The aim is to determine at which pressure the density of Ge5Te4S (I4/mmm) reaches 6.2 g/cm³, within 0.1 g/cm³. This is addressed with calculations at the PBE level in VASP. Calculations are available only at 0, 1, 2 and 4 GPa.

Starting at 0 GPa, the calculation gives 5.8 g/cm³.

The value obtained so far is too low. Since pressure raises the density, the next setting is 1 GPa, which gives 5.9 g/cm³.

A straight line through the last two runs reaches the target at about 4.0 GPa. The nearest available setting lies at 4 GPa, where the result is 6.2 g/cm³.

The value is thus close enough to the target of 6.2 g/cm³, and the search concludes.

The following table gives all runs in the order in which they were made.

```
pressure (GPa)  density (g/cm³)
0                           5.8
1                           5.9
4                           6.2
```